**LaMgScO4 (I4mm): locating the pressure that yields a chosen mean nearest-neighbour distance**

This entry records a search for the pressure at which LaMgScO4 (I4mm) has a mean nearest-neighbour distance of 1.965 Å, to within 0.001 Å. All runs use PBEsol in Quantum ESPRESSO 7.5. It should be recorded that runs were possible at 0, 2, 4 and 8 GPa and at no other settings.

The first run, at 0 GPa, gave 1.972 Å.

Given that pressure usually brings the atoms closer together, a value that is too high indicates on which side the next setting should lie. Accordingly, 4 GPa was chosen and gave 1.965 Å. The result agrees with the target of 1.965 Å within the tolerance, so no further runs are needed. The search took two runs.